Task: pick out, from 16 crystals that contain chromium, one with a longitudinal speed of sound of 4.10 km/s (within 0.10 km/s). The longitudinal speed of sound comes from MACE-MPA-0 runs in MACE 0.3.16, one crystal per run. The table below gives the known mean atomic mass of each candidate.

| candidate | structure | mean atomic mass (u) |
|---|---|---|
| TaCrH | Amm2 | 77.98 |
| CrW2As2C | Amm2 | 96.92 |
| CrFeNiPt | Pmm2 | 90.40 |
| Ta4NbCr3C4 | Pm | 85.06 |
| CrIr | P4/mmm | 122.11 |
| TiCrC | P3m1 | 37.29 |
| CrFeNiCu | P4mm | 57.52 |
| TaNbCr2O8 | Imm2 | 42.15 |
| Cr2AlWN4 | P3m1 | 46.36 |
| Hf4Cr2BN | P-3m1 | 105.35 |
| CrNi6Mo | Pmm2 | 62.51 |
| CrMoN2 | R-3m | 43.99 |
| ZrHfCrN3 | I4mm | 60.62 |
| Nb2CrCN2 | P-3m1 | 46.31 |
| CrNi6Mo | P2_1/m | 62.51 |
| Ti3CrN4 | Pm-3m | 31.45 |

We use a rule from earlier results for crystals that contain chromium. A higher mean atomic mass usually comes with a lower longitudinal speed of sound. This guides the choice.

We begin with ZrHfCrN3. It gives 6.44 km/s.

The result is above the target. We move to Hf4Cr2BN, with a higher mean atomic mass of 105.35 u. Its result is 3.73 km/s.

The last two results, joined by a straight line, point to a mean atomic mass of roughly 99.24 u. Next: CrW2As2C (96.92 u), result 4.12 km/s.

This crystal meets the target of 4.10 km/s. The search is complete.